### Screening crystals that contain beryllium for a chosen transverse speed of sound

The task is to find which of 10 crystals that contain beryllium has a transverse speed of sound of 2.124 km/s, within 0.090 km/s. The transverse speed of sound is calculated for one candidate at a time, with PET-OMat-S in UPET.

The mean atomic mass is known for all candidates. The table lists it.

```
candidate           mean atomic mass (u)
BeCu2GeTe4 (I-4)                      90
Mg2BeCd2HgSe6 (Pm)                    80
BeAg2SnSe4 (I-4)                      82
BeAl2SiN4 (I-42m)                     18
MgBe4CdTe6 (P3)                       78
BeCdSi2P4 (I-4)                       38
BeCu2GeTe2Se2 (C2)                    78
CsBe4P3 (P4/mmm)                      33
Ta6ZnBeGa2 (Amm2)                    130
BeCd5Te4Se2 (P3m1)                   103
```

Within crystals that contain beryllium, the transverse speed of sound is mostly lower where the mean atomic mass is higher. This rule from earlier results directs the search. BeCdSi2P4 is calculated first. It gives 3.917 km/s. The result is too high. So the search turns to a higher mean atomic mass. The choice is MgBe4CdTe6, at 78 u. Its result is 2.146 km/s. The result matches the target of 2.124 km/s within the tolerance. The search ends with this crystal.